### Searching films with (11-20) faces for a crystal with a chosen ionisation energy

The task is to pick out, among 14 films with (11-20) faces, one with an ionisation energy of 5.691 eV, within 0.100 eV. Each candidate is calculated in turn with PBEsol in Quantum ESPRESSO 7.5.

What earlier calculations tell us about the band gap of the candidates is summarised in this table.

| candidate | crystal structure | film | band gap (eV) |
|---|---|---|---|
| ZnCd3Se4(11-20) | P3m1 | 8.4 Å | 1.6 |
| Sc3C2F(11-20) | P-3m1 | 9.9 Å | 0.4 |
| LiNbO2(11-20) | P6_3/mmc | 7.2 Å | 0.3 |
| AlGa4P5(11-20) | R3m | 3.8 Å | 1.8 |
| ScAlTeC(11-20) | R3m | 11.4 Å | 0.5 |
| Sc2CO(11-20) | P-6m2 | 7.5 Å | 0.3 |
| ZnPbS2(11-20) | R3m | 3.9 Å | 1.9 |
| La2ScAlO6(11-20) | R-3 | 8.3 Å | 3.6 |
| GaIn4As4P(11-20) | R3m | 8.4 Å | 1.0 |
| GeSnTeS(11-20) | R3m | 4.1 Å | 1.0 |
| GaInBi2(11-20) | P3m1 | 9.2 Å | 0.5 |
| In4CdP4Se(11-20) | R3m | 4.2 Å | 1.7 |
| Zn4TeSe2S(11-20) | P3m1 | 6.0 Å | 2.2 |
| BaSrZnAs2(11-20) | P3m1 | 8.7 Å | 0.9 |

Earlier results for films with (11-20) faces offer a useful guide: among them, a larger band gap mostly goes with a higher ionisation energy. That pattern shapes the choice of which candidate to try. The calculation begins with Sc2CO(11-20) and returns 2.921 eV. Since the value is below the target, the search moves to a crystal with a larger band gap, namely Zn4TeSe2S(11-20) (2.2 eV), which gives 5.731 eV. That is within the tolerance, so this crystal is the one the search was looking for, found after two runs.